Setting the minimum direct gap of BiAsO4 (I4_1/a) by adjusting the biaxial strain in the (001) plane

The minimum direct gap of BiAsO4 (I4_1/a) depends on the biaxial strain in the (001) plane, and the task is to find the setting at which it equals 2.805 eV within 0.010 eV. All calculations use AM05 in SIESTA. The crystal structures used here had been relaxed beforehand with PBE. It should be kept in mind that the runs are restricted to the settings -2, -1, 0, +1 and +2 %.

The search begins at +1 %, where the result is 2.667 eV. The result so far is too low, but with only one point the direction of change is not yet known. A second run at −1 % gives 2.801 eV. The value now agrees with the target of 2.805 eV within the tolerance, and the search is complete after two runs.